**Setting the mean nearest-neighbour distance of SiSn3O8 (Cmmm) by varying the pressure**

Which pressure gives SiSn3O8 (Cmmm) a mean nearest-neighbour distance of 1.913 Å, allowing 0.003 Å? The answer comes from calculations with rigid-ion Morse, run in LAMMPS. Runs can only be done at 0, 5, 10, 15 and 20 GPa. Nothing in between is available.

A first run at 0 GPa gives a value of 1.926 Å. We know that pressure usually brings the atoms closer together. With the value so far too high, the next setting to try is 10 GPa. It gives 1.899 Å. From a linear estimate through the last two points, the target lies near 4.8 GPa. The closest available setting, 5 GPa, yields 1.912 Å. This meets the tolerance, which ends the search after three runs.

Each run described in this section is given in the table, ordered by when it was made.

```
pressure (GPa)  mean nearest-neighbour distance (Å)
0                                             1.926
10                                            1.899
5                                             1.912
```